Screening films with (11-20) faces that contain fluorine by surface energy

There are 9 films with (11-20) faces that contain fluorine to choose from, and the aim is a surface energy of 0.18 J/m², within 0.02 J/m². Each candidate's surface energy is computed separately at the PBEsol level in GPAW 26.7.0. Earlier calculations give the mean nearest-neighbour distance of each candidate, as listed in the table below.

| candidate | crystal structure | film | mean nearest-neighbour distance (Å) |
|---|---|---|---|
| CaCdF4(11-20) | R-3m | 7.6 Å | 2.2605 |
| LuF3(11-20) | P-3m1 | 7.7 Å | 2.1353 |
| KLuF4(11-20) | R-3m | 7.7 Å | 2.2100 |
| Cs2SnF6(11-20) | P-3m1 | 12.6 Å | 2.1985 |
| KAsF6(11-20) | R-3 | 11.1 Å | 1.8970 |
| TiTl2F6(11-20) | P-3m1 | 5.9 Å | 2.0506 |
| SrCdF4(11-20) | R-3m | 7.9 Å | 2.3014 |
| Cd2NF(11-20) | R-3m | 6.9 Å | 2.2456 |
| CsBiF6(11-20) | R-3 | 4.0 Å | 2.1317 |

Which candidate to try is decided with reference to films with (11-20) faces that contain fluorine, for which earlier work shows that a larger mean nearest-neighbour distance is mostly accompanied by a higher surface energy.

1. The first candidate is KLuF4(11-20), whose surface energy comes out at 0.36 J/m².
2. The next candidate, LuF3(11-20), has a smaller mean nearest-neighbour distance, namely 2.1353 Å, since the last result was too high. Its value is 0.46 J/m².
3. The result for LuF3(11-20) has moved away from the target, contrary to the rule of thumb, so the mean nearest-neighbour distance is evidently not all that matters. The search continues nonetheless. To lower the result, a candidate with a smaller mean nearest-neighbour distance is needed, and TiTl2F6(11-20) (2.0506 Å) is calculated next, giving 0.17 J/m².

This is the crystal that was sought, and the search ends after three runs.